A wanted volume per atom within a set of crystals of four elements

We have 13 crystals of four elements and want one with a volume per atom of 14.6 Å³, give or take 0.6 Å³. The volume per atom is calculated with PBEsol, using VASP, for one crystal at a time. Here are the candidates together with their known mean atomic mass.

```
candidate          mean atomic mass (u)
CdSn2TeSe2 (C2)                  105.90
Ta2Mo2CN3 (P3m1)                  75.98
LaScB2O6 (R-3)                    30.15
La4MgP4O (P-43m)                  71.98
MnCdC2O6 (R-3)                    28.74
Zr2NbSnO8 (Amm2)                  43.50
ZnIn2SnP4 (Pmm2)                  67.20
LuScB2S6 (R-3)                    43.39
ZrTi3S5O3 (Amm2)                  36.93
CaSn3Se3S (Pm-3m)                 83.15
ZrTiV2N4 (Pmm2)                   37.13
AlGa4In3P8 (Pm)                   56.13
Zr3SiGe2N8 (Pm)                   39.93
```

We can use what is known about crystals of four elements. In earlier results, those with a higher mean atomic mass mostly had a larger volume per atom, and we choose the next candidate accordingly.

The first candidate is ZnIn2SnP4, and its volume per atom comes out as 23.9 Å³. To bring the result down, we pick a crystal with a lower mean atomic mass, namely LaScB2O6 at 30.15 u. The calculation gives 11.7 Å³. A linear estimate from the last two results points to a mean atomic mass near 38.96 u. The closest remaining candidate is Zr3SiGe2N8 (39.93 u), which gives 14.2 Å³. This result agrees with 14.6 Å³ within the tolerance, and the search ends with this crystal after three runs.